**Finding the biaxial strain in the (010) plane that gives VMo3Te6S2 (Pmm2) a target mean nearest-neighbour distance**

This workflow searches for the biaxial strain in the (010) plane that brings the mean nearest-neighbour distance of VMo3Te6S2 (Pmm2) to 2.6130 Å (tolerance 0.0020 Å). Each run is a rev-vdW-DF2 calculation in Quantum ESPRESSO 7.5. The permitted settings are fixed at -3, -1.5, 0, +1.5 and +3 %, and no other values can be requested.

Starting at 0 % gives a value of 2.6034 Å. At this point the result is too low. It is known that stretching a crystal usually moves its atoms apart, so the search moves to +3 %, obtaining 2.6223 Å. Drawing a straight line through the two most recent points suggests about +1.5 %. The closest setting that can be used is +1.5 %, yielding 2.6123 Å. As this falls within the tolerance, the search is complete after three runs.